Screening crystals that contain nitrogen for a target formation energy

Which of 12 crystals that contain nitrogen reaches a formation energy of -1.66 eV/atom, within 0.04 eV/atom? Candidates are calculated one after another with SevenNet-0+D3(BJ) in SevenNet 0.13.0.

Earlier calculations provide the following mean nearest-neighbour distances for the candidates.

```json
[
  {"candidate": "Sc2GaN3", "structure": "Immm", "mean nearest-neighbour distance (Å)": 2.1639},
  {"candidate": "Sc6AlN7", "structure": "Immm", "mean nearest-neighbour distance (Å)": 2.1746},
  {"candidate": "ZnSiN2", "structure": "R-3m", "mean nearest-neighbour distance (Å)": 1.9848},
  {"candidate": "Ti2IBrN2", "structure": "Pmm2", "mean nearest-neighbour distance (Å)": 2.2375},
  {"candidate": "Cd4Si3GeN8", "structure": "P1", "mean nearest-neighbour distance (Å)": 1.8859},
  {"candidate": "Ge2N2O", "structure": "Cmc2_1", "mean nearest-neighbour distance (Å)": 1.7985},
  {"candidate": "ZrSi5N8", "structure": "F-43m", "mean nearest-neighbour distance (Å)": 1.8634},
  {"candidate": "HfIN", "structure": "R-3m", "mean nearest-neighbour distance (Å)": 2.4474},
  {"candidate": "Zr3N4", "structure": "I-43d", "mean nearest-neighbour distance (Å)": 2.0837},
  {"candidate": "Al5Ga3N8", "structure": "P1", "mean nearest-neighbour distance (Å)": 1.8964},
  {"candidate": "SiSnN2O", "structure": "Cc", "mean nearest-neighbour distance (Å)": 1.7416},
  {"candidate": "YScGaN3", "structure": "P3m1", "mean nearest-neighbour distance (Å)": 2.2439}
]
```

In earlier results for crystals that contain nitrogen, the mean nearest-neighbour distance and the formation energy mostly move in opposite directions. A candidate with a larger mean nearest-neighbour distance is therefore expected to have a lower formation energy.

Candidate one, Al5Ga3N8, yields -1.21 eV/atom. The result is above target. Next is Zr3N4, with a larger mean nearest-neighbour distance of 2.0837 Å, giving -1.36 eV/atom. To bring the value down, Ti2IBrN2 (mean nearest-neighbour distance 2.2375 Å, so larger) is tried: -1.48 eV/atom. YScGaN3 follows, chosen for its larger mean nearest-neighbour distance of 2.2439 Å. Result: -1.33 eV/atom. The rule of thumb fails for YScGaN3: its result is further from the target. Factors besides mean nearest-neighbour distance play a part. To bring the value down, HfIN (mean nearest-neighbour distance 2.4474 Å, so larger) is tried: -1.69 eV/atom. The target is met within the tolerance, and this crystal ends the search.